Among 10 crystals that contain calcium, one with an effective electron mass of 0.436 mₑ (within 0.020 mₑ) is sought. Candidates are calculated one after the other with PBE in Quantum ESPRESSO 7.5. Values of minimum direct gap known from earlier calculations are listed below for each candidate:

```
candidate	structure	minimum direct gap (eV)
Sr2CaZr2O7	I4mm	3.4
CaZn3S4	Amm2	2.0
CaS	rock salt	3.2
Ca2Li2Mg2O5	P-3m1	4.4
Ca3Br4F2	I4/mmm	4.1
SrCaZr2O6	Cmmm	3.4
Ca3Ga2N4	C2/c	1.9
CaZn5O6	Cm	1.2
Ba3CaMg2B3O9F3	R3	4.1
CaLiInF6	P-31c	5.5
```

Among crystals that contain calcium, minimum direct gap and effective electron mass mostly rise together according to earlier results. This trend was used to pick the next candidate.

For CaZn3S4, taken as the first candidate, 0.208 mₑ is obtained. To bring the result up, CaS was tried, having a larger minimum direct gap of 3.2 eV. It gives 0.430 mₑ. The result lies within tolerance, so this is the crystal being searched for.